Calculations with PET-OMAD-S+D3(BJ) in UPET 0.3.1 were run for CdZnS2 (P3m1) to find the biaxial strain in the (0001) plane giving a strain normal to the plane of 0.89 %, within 0.20 %. Only the settings -2, -1, +1 and +2 % were accessible to the calculations.

The first run, at -2 %, gave 1.51 %. The value at that point was too high. Since a crystal that is stretched in a plane usually gets thinner across it, the next run used -1 %, which gave 0.76 %. This was within the tolerance, and the search ended there.